This study seeks the biaxial strain in the (010) plane that brings the band gap of ZnGeN2 (Pna2_1) to 2.74 eV, within 0.04 eV, by means of HSE06@PBE calculations with GPAW. Prior to these calculations, all structures had been relaxed using PBE. Runs could be performed exclusively at -2.4, -1.2, 0, +1.2 and +2.4 %, and no intermediate settings were considered.

We begin at −2.4 %, which gives 3.20 eV. A result that is too high at the outermost setting leaves only one direction open. The subsequent run therefore used 0 %, for which the value was 3.00 eV.

A linear estimate based on the last two runs places the target near +3.1 %. The closest available setting is +2.4 %, which yields 2.65 eV. As the target falls between the values at 0 % and +2.4 %, the next calculation is performed at +1.2 %, returning 2.86 eV. No available setting meets the target of 2.74 eV within the tolerance. The adjacent settings +1.2 % and +2.4 % bracket it, and the nearer result is that of +2.4 %, namely 2.65 eV. A straight line between the two results would reach the target near +1.9 %.